Using LDA in GPAW, we searched among 11 crystals of space group P3m1 for one whose effective hole mass is 0.29 mₑ, allowing a deviation of 0.03 mₑ, and calculated the candidates one by one. Before these calculations, the crystal structures had been relaxed with PBEsol.

The band gap of each candidate is known from earlier calculations and is listed in the table below.

| candidate | band gap (eV) |
|---|---|
| YAl3Ga2N6 | 2.189 |
| Mg7CdTe2S6 | 0.603 |
| Al2InAsP2 | 1.312 |
| Cd6SeS5 | 0.561 |
| Al3Sb2As | 0.317 |
| ZnSiN2 | 0.853 |
| Be3Cd3SeS5 | 1.473 |
| AlGaInN3 | 0.792 |
| Zn2Be2SeS3 | 2.775 |
| Al3AsP2 | 1.234 |
| Mg4SiSnO8 | 2.899 |

Since earlier work on crystals of space group P3m1 found that a larger band gap usually accompanies a larger effective hole mass, the candidates were chosen with this in mind. The first candidate was Mg7CdTe2S6, whose effective hole mass came out as 0.45 mₑ. That was higher than wanted, so the search continued with Cd6SeS5, which has a smaller band gap at 0.561 eV. Its result was 0.29 mₑ. With this result the sought crystal had been found, and no further candidates were examined.